I wanted to find the pressure at which LiBr (wurtzite) had a lattice parameter a of 4.0599 Å, to within 0.0100 Å, and ran PBEsol calculations in VASP 6.6.1 to find it. Runs were possible at 0, 1.5, 3 and 4.5 GPa and at no other settings.

The starting point was 0 GPa, and the run there gave 4.1381 Å. Since pressure usually shortens the lattice parameters and the current value was too high, the next run went to 3 GPa. That run gave 3.9930 Å. A linear estimate from the previous two points gave about 1.6 GPa. I ran the nearest available setting, 1.5 GPa, which gave 4.0561 Å. With that run inside the tolerance, the search was complete after three runs.